Which crystal, of 11 crystals that contain selenium, reaches a mean nearest-neighbour distance of 2.68 Å, within 0.01 Å? Candidates are calculated singly with rev-vdW-DF2 in VASP. Each candidate's mean atomic mass, known beforehand, is given below.

```
candidate	mean atomic mass (u)
NbReSe2S2 (P-6m2)	83.53
Cu2SeS (P3m1)	59.53
Hf3Te2Se4 (P-3m1)	122.95
Bi3SbTe2Se2S2 (Cm)	122.60
WSeS (P-6m2)	98.29
TiTaTe2Se2 (P3m1)	106.99
WMo3Se4S4 (Pm)	76.32
GeSnTeSe (Pmn2_1)	99.48
V2Mo2Te5Se3 (P3m1)	97.39
ZrTaSe2S2 (Pm)	82.37
NbRuSe4 (P-6m2)	84.98
```

Earlier results for crystals that contain selenium show that those with a higher mean atomic mass mostly have a larger mean nearest-neighbour distance. This guides the choice of candidate.

First: Cu2SeS. Result: 2.29 Å. Below the target. TiTaTe2Se2 has a higher mean atomic mass, 106.99 u, and gives 2.66 Å. Too low. Next comes Bi3SbTe2Se2S2, with a higher mean atomic mass of 122.60 u. Result: 2.88 Å. The search for 2.68 Å ends without a match. Results so far and the search rule point to a mean atomic mass between 106.99 u and 122.60 u. None of the remaining candidates lies there. Of all three runs, the one for TiTaTe2Se2 came closest, at 2.66 Å.